The task is to find which of 13 crystals of space group I-4m2 has a density of 6.2 g/cm³, within 0.2 g/cm³. The density is calculated for one candidate at a time, with MACE-MPA-0 in MACE 0.3.16.

The following list gives the known mean atomic mass for all candidates.

| candidate | mean atomic mass (u) |
|---|---|
| AlIn2Sb2As | 95.84 |
| ZrHfGe2O8 | 45.25 |
| Pd3Pt3Sb2 | 143.50 |
| YSc2Ga4InN8 | 42.79 |
| Ba2MnRuBi4 | 158.32 |
| NbMnN | 53.95 |
| CeFeCoGe2 | 80.03 |
| TiMoN | 52.61 |
| VRuN | 55.34 |
| MnNiSb | 78.46 |
| Si5Sn | 43.19 |
| ZrHfSi2O8 | 37.82 |
| AlGa4As4P | 63.65 |

For crystals of space group I-4m2, earlier results indicate that the mean atomic mass and the density mostly rise together, with a higher mean atomic mass going with a higher density. We let this guide the search. Beginning with NbMnN, we find a density of 7.2 g/cm³. Since the result is above the target, we turn to a crystal with a lower mean atomic mass, namely ZrHfSi2O8 (37.82 u). It gives 5.6 g/cm³. Drawing a straight line through the last two results, we expect the target near a mean atomic mass of 43.87 u. The closest remaining candidate is Si5Sn (43.19 u), which yields 3.2 g/cm³. Contrary to the rule of thumb, Si5Sn takes us further from the target. The mean atomic mass evidently does not decide everything, and we go on from here. Since the result is below the target, we turn to a crystal with a higher mean atomic mass, namely TiMoN (52.61 u). It gives 7.2 g/cm³. A straight line through the last two results puts the target at a mean atomic mass of about 50.25 u. Of the candidates left, ZrHfGe2O8 comes nearest with 45.25 u, and it gives 6.2 g/cm³. The search is thus finished after five runs, since this crystal is the one we set out to find.